In this example, runs with PBEsol in VASP 6.6.1 are made at different settings of strain along a shortest lattice vector under uniaxial stress until the electron affinity of W2MoS6 (single layer) lies within 0.020 eV of 4.239 eV. For this question, the available settings are 0, +1.2, +2.4 and +4.8 % only.

The search starts at 0 %. The result there is 3.923 eV. An extreme setting was used first, and the value it produced is below the target. Because no setting lies further out, the search proceeds inward to +2.4 %, which gives 4.083 eV. A linear estimate gives about +4.7 %. The next run uses the nearest available setting, +4.8 %, and yields 4.252 eV. Since this value is within the tolerance, no further run is needed. In total, the search took three runs.